Task: find the biaxial strain in the (001) plane at which LaH2 (fluorite) has a density of 5.178 g/cm³ ± 0.005 g/cm³, using PBE in SIESTA. Only -1, -0.5, 0, +0.5 and +1 % are available as settings for the runs.

A first calculation at +1 % yields 5.108 g/cm³. So far the result is too low, and stretching a crystal usually lowers its density. The search therefore moves to 0 % and obtains 5.156 g/cm³. A linear estimate based on the last two runs gives about -0.46 %. The closest setting available is -0.5 %, with 5.180 g/cm³. That meets the target 5.178 g/cm³ within the tolerance. Search complete after three runs.